Which of the 11 crystals that contain copper reaches a band gap of 3.52 eV, within 0.10 eV? To answer this, G0W0@r2SCAN calculations in VASP are run for one candidate at a time. Before these calculations, all structures were relaxed with HSE06.

The following table gives the mean atomic mass of each candidate, which is already known.

| candidate | mean atomic mass (u) |
|---|---|
| CuScO2 (R-3m) | 35.1 |
| CdCu2SnSe2S2 (Pc) | 72.5 |
| Cu2ZnSnS4 (I-4) | 54.9 |
| CuBSeS (I2_12_12_1) | 46.3 |
| CuBSe2 (I-42d) | 58.1 |
| AlCuTe2 (I-42d) | 86.4 |
| Cu3P (ReO3 type) | 55.4 |
| Al2CuAsS2 (I-4m2) | 42.8 |
| YSc2Cu3O6 (C2/m) | 38.8 |
| CdCu2SnSe2S2 (Fmm2) | 72.5 |
| Cu3N (ReO3 type) | 51.2 |

For crystals that contain copper, earlier results point to a link: a higher mean atomic mass usually comes with a smaller band gap. The search uses this as a guide. For Al2CuAsS2, the first candidate, the band gap comes out as 1.73 eV. This is too low, so a crystal with a lower mean atomic mass is next: CuScO2, with 35.1 u. It gives 3.43 eV. Thus the crystal being looked for is found after two runs.